At which biaxial strain in the (001) plane does SiGeO4 (Cmmm) attain a density of 5.18 g/cm³ within 0.02 g/cm³? I address this question with PBEsol in VASP 6.6.1. Only the settings -3, -1.5, 0, +1.5 and +3 % could be computed, so the answer has to be chosen from among them.

The initial run at 0 % gives a value of 5.29 g/cm³. At this point my result was too high. It is known that stretching a crystal usually lowers its density, so the next setting I chose was +3 %, and it yielded 5.06 g/cm³.

Following a straight line through the last two runs, the target should lie near +1.4 %. The nearest available setting, +1.5 %, gives 5.17 g/cm³. The result agrees with 5.18 g/cm³ within the tolerance, which concluded the search. In total I made three runs.